We search 12 crystals of space group Immm for a formation energy of -0.8397 eV/atom, within 0.0600 eV/atom. Each candidate needs its own calculation. These use PET-OMat-S in UPET. We start from known values. The table shows the mean nearest-neighbour distance of each candidate, taken from earlier calculations.

| candidate | mean nearest-neighbour distance (Å) |
|---|---|
| CoW2B2 | 2.11 |
| Hf2NbC3 | 2.29 |
| FeCo4 | 2.48 |
| Hf4TiC5 | 2.28 |
| Ta4Al8CuPt3 | 2.76 |
| CoNi2Sn6 | 2.69 |
| Ti2NbN3 | 2.12 |
| In2Pd | 2.90 |
| ScAl2N3 | 2.05 |
| Hf3Ti4N7 | 2.16 |
| CuAg3Sn2 | 2.83 |
| Al3CoPtRh | 2.54 |

Earlier results for crystals of space group Immm show a trend. Those with a larger mean nearest-neighbour distance mostly have a higher formation energy. We use this to choose the next candidate.

1. We begin with ScAl2N3, which gives -1.4082 eV/atom.
2. Too low. We move to a larger mean nearest-neighbour distance and choose Hf4TiC5 (2.28 Å). The result is -0.9486 eV/atom.
3. A straight line through the last two results puts the target at a mean nearest-neighbour distance of about 2.33 Å. Of the remaining candidates, Hf2NbC3 comes nearest, with 2.29 Å. It gives -0.8673 eV/atom.

This crystal meets the tolerance. The search ends after three runs.